Goal: a mean nearest-neighbour distance of 2.1405 Å, within 0.0200 Å, among 10 crystals of space group P4/mmm. Candidates are calculated singly with PW91 in SIESTA 5.4.2.

Known values of the mean atomic mass for the candidates are listed here.

| candidate | mean atomic mass (u) |
|---|---|
| Ba2HfPbO6 | 75.6 |
| ZnPd | 85.9 |
| ScAlBi2O6 | 58.6 |
| Sr2TiPbO6 | 52.6 |
| SrHf2PbO6 | 74.8 |
| PtWMo2 | 142.7 |
| CuIr | 127.9 |
| WBrO2 | 73.9 |
| ZrAl2PbO6 | 44.8 |
| Al2NiCu | 44.1 |

Among crystals of space group P4/mmm, a higher mean atomic mass mostly goes with a larger mean nearest-neighbour distance, as earlier results show. The search uses this to pick candidates.

For the first candidate, CuIr, the result is 2.6686 Å. This is too high, so the next candidate has a lower mean atomic mass: ScAlBi2O6, at 58.6 u. It gives 2.0845 Å. A straight line through the last two points reaches the target at a mean atomic mass near 65.2 u. Closest among the rest is WBrO2, with 73.9 u, giving 2.0883 Å. Too low, so we move to a higher mean atomic mass. For SrHf2PbO6, with 74.8 u, the result is 2.2417 Å. The search ends without a match. From the results so far and the rule that guided the search, the wanted crystal should have a mean atomic mass between 73.9 u and 74.8 u. None of the untried candidates falls in that range. The closest result is that of WBrO2, with 2.0883 Å.